**Strain along [110] under uniaxial stress required for a given volume per atom of Si7C (P-4m2)**

At what strain along [110] under uniaxial stress does Si7C (P-4m2) have a volume per atom of 17.38 Å³, within 0.02 Å³? Calculations with MEAM in LAMMPS answer this. Runs exist for -3, -1.5, 0, +1.5 and +3 % only.

The search begins at -1.5 %, with a result of 17.44 Å³. The value so far is too high. Since stretching a crystal usually gives it more volume, the next setting is -3 %, on the side this points to. It gives 17.33 Å³. No setting meets the target. Neighbouring settings -3 % and -1.5 % give results on either side of 17.38 Å³, both outside the tolerance. Of the two, -3 % comes closest with 17.33 Å³, and a linear interpolation places the target at about -2.3 %.